The question here is at which thickness of a film with (110) faces the band gap of InP (zinc blende) reaches 1.069 eV, within 0.040 eV. Calculations with PBEsol in GPAW are used to answer it. Only the settings 4.2, 8.3, 12.5 and 16.6 Å were available for the runs.

With 4.2 Å as the first setting, the result is 1.686 eV. A value that is too high at an end of the range leaves just one direction to go. So the search moves to 12.5 Å. This run gives 1.079 eV. This is within the tolerance, so the search ends here.